### Finding the pressure that gives BaSrCd4As4 (P-3m1) a chosen band gap

The question here is at which pressure the band gap of BaSrCd4As4 (P-3m1) reaches 1.53 eV, within 0.01 eV. I answered it with PBE0@PBE calculations in GPAW. The atomic positions and cells were relaxed with r2SCAN beforehand. Results can be computed for 0, 0.5, 1 and 2 GPa, but not for any other setting.

The search begins at 0 GPa. Here the result is 1.40 eV. The first result, taken at the outermost setting, was under the target. The search can only move one way from there, so 1 GPa followed, giving 1.47 eV. The last two runs define a straight line. This line reaches the target at roughly 1.86 GPa. The run at the nearest setting, 2 GPa, gives 1.53 eV. This is within the tolerance. The search is complete.